## A search of crystals of space group I4/mcm that contain oxygen for a given effective electron mass

Calculations with r2SCAN in VASP 6.6.1 are used to search 14 crystals of space group I4/mcm that contain oxygen for one with an effective electron mass of 0.336 mₑ, within 0.020 mₑ. Only one candidate is calculated at a time.

The following values of the band gap are available from earlier calculations.

```json
[
  {"candidate": "TiZnO3", "band gap (eV)": 2.09},
  {"candidate": "LaAlO3", "band gap (eV)": 4.06},
  {"candidate": "SrSnO3", "band gap (eV)": 2.49},
  {"candidate": "ZnSnO3", "band gap (eV)": 1.12},
  {"candidate": "SrPbO3", "band gap (eV)": 0.38},
  {"candidate": "GaBiO3", "band gap (eV)": 1.76},
  {"candidate": "ScBiO3", "band gap (eV)": 1.27},
  {"candidate": "Na3SeO4F", "band gap (eV)": 4.38},
  {"candidate": "SrHfO3", "band gap (eV)": 4.65},
  {"candidate": "ZrZnO3", "band gap (eV)": 1.09},
  {"candidate": "AlInO3", "band gap (eV)": 1.35},
  {"candidate": "CaZrO3", "band gap (eV)": 4.29},
  {"candidate": "BaZrO3", "band gap (eV)": 3.73},
  {"candidate": "AlGaO3", "band gap (eV)": 1.06}
]
```

The selection is guided by earlier results for crystals of space group I4/mcm that contain oxygen, in which a larger band gap mostly accompanies a larger effective electron mass.

1. The first candidate chosen is SrPbO3. Its effective electron mass is calculated as 0.236 mₑ.
2. This is too low, so a crystal with a larger band gap is taken next: ZnSnO3, whose band gap is 1.12 eV. It gives 0.187 mₑ.
3. Against expectation, ZnSnO3 has taken the search further from the target. Thus the band gap alone does not decide the outcome, and further candidates must be tried. A value below the target calls for a crystal with a larger band gap. The choice falls on TiZnO3 (2.09 eV), which yields 0.322 mₑ.

The crystal sought has thus been found, after three runs.